Target: ionisation energy of 6.543 eV, tolerance 0.100 eV. Candidates: 13 films with (100) faces. Method: r2SCAN. Program: GPAW. Calculations are made one candidate at a time.

The candidates and their band gap, as obtained in earlier calculations:

<table>
<tr><th>candidate</th><th>crystal structure</th><th>film</th><th>band gap (eV)</th></tr>
<tr><td>MgSb2O6(100)</td><td>P4_2/mnm</td><td>9.5 Å</td><td>2.4</td></tr>
<tr><td>Zn2CdS3(100)</td><td>Cmc2_1</td><td>11.9 Å</td><td>2.7</td></tr>
<tr><td>Si3Sn(100)</td><td>Pmn2_1</td><td>10.1 Å, H-capped</td><td>1.2</td></tr>
<tr><td>Si2Ge3Sn(100)</td><td>I-4m2</td><td>6.1 Å, H-capped</td><td>1.3</td></tr>
<tr><td>Ge(100)</td><td>P4_32_12</td><td>14.8 Å, H-capped</td><td>1.2</td></tr>
<tr><td>Zn2CdSeS2(100)</td><td>I-4m2</td><td>9.9 Å</td><td>2.2</td></tr>
<tr><td>GeSiC2(100)</td><td>P-4m2</td><td>7.9 Å, H-capped</td><td>2.5</td></tr>
<tr><td>SiO2(100)</td><td>I4_1/amd</td><td>3.5 Å</td><td>6.0</td></tr>
<tr><td>Al2O3(100)</td><td>C2/m</td><td>17.4 Å</td><td>5.3</td></tr>
<tr><td>SnSiO4(100)</td><td>Pmn2_1</td><td>8.9 Å</td><td>1.1</td></tr>
<tr><td>YClO(100)</td><td>P4/nmm</td><td>3.9 Å</td><td>5.7</td></tr>
<tr><td>AlIn2As3(100)</td><td>I-4m2</td><td>4.2 Å</td><td>1.9</td></tr>
<tr><td>Cd2TeSe(100)</td><td>P4/nmm</td><td>8.3 Å</td><td>1.3</td></tr>
</table>

In earlier results for films with (100) faces, crystals with a larger band gap mostly also had a higher ionisation energy, and this is used to direct the search. Starting with YClO(100), the calculation yields an ionisation energy of 7.509 eV. Above target. Selecting a smaller band gap: Al2O3(100), band gap 5.3 eV, result 7.124 eV. Since the value exceeds the target, the search moves to a smaller band gap. Zn2CdS3(100), at 2.7 eV, gives 6.525 eV. Zn2CdS3(100) meets the target with 6.525 eV. The search required three runs.